# Finding a crystal with a given volume per atom among crystals of space group P3m1

Suppose we want a crystal with a volume per atom of 11.373 Å³, give or take 0.700 Å³, among 16 crystals of space group P3m1. We calculate the volume per atom of the candidates one by one with PBEsol, using VASP 6.6.1. The mean atomic mass is already known for every candidate and is listed in the table below.

| candidate | mean atomic mass (u) |
|---|---|
| HfTi2CN2 | 52.4 |
| Co3Ni5Si2Ge2 | 56.0 |
| CdCu7O8 | 42.8 |
| Ta3NbNi8 | 92.1 |
| Ga3InAs4 | 78.0 |
| Fe3CoPd2 | 73.2 |
| Ga2In4Sb5As | 106.9 |
| Ga2BAs3 | 62.5 |
| PdPtSnSb | 135.5 |
| B2AsN | 27.6 |
| Ge2PbTe2Se | 114.4 |
| AlGaAsP | 50.7 |
| In3Au2Pd | 140.8 |
| Ga5In3N8 | 50.3 |
| GaB3Sb2As2 | 61.9 |
| TaVMoC3 | 60.6 |

To choose among the candidates, we relied on a trend seen in earlier results for crystals of space group P3m1: a higher mean atomic mass mostly goes with a larger volume per atom.

The calculation for Ga2BAs3, the first candidate, gives 19.595 Å³. This is too high, so we next take a crystal with a lower mean atomic mass: B2AsN, whose mean atomic mass is 27.6 u. It gives 9.678 Å³. A linear estimate from the last two results points to a mean atomic mass of roughly 33.6 u. Among the crystals not yet calculated, CdCu7O8 is nearest at 42.8 u, and we obtain 11.601 Å³. So this is the crystal that was sought, and the search ends at this point.